Target: a density of 6.111 g/cm³ for Lu2Si2O7 (C2/m), within 0.008 g/cm³. The setting to vary is the biaxial strain in the (001) plane. All runs use optB88-vdW in CP2K 2026.2. Only 0, +1, +2 and +3 % can be used. Other settings are not available for runs.

A first calculation at 0 % gives 6.162 g/cm³. The value so far is too high. It is known that stretching a crystal usually lowers its density. The next setting is therefore +2 %. It gives 6.057 g/cm³. The last two runs define a straight line. It meets the target near +1.0 %. The run is made at +1 %, the nearest setting, and gives 6.110 g/cm³. That is close enough to 6.111 g/cm³. No further runs are needed.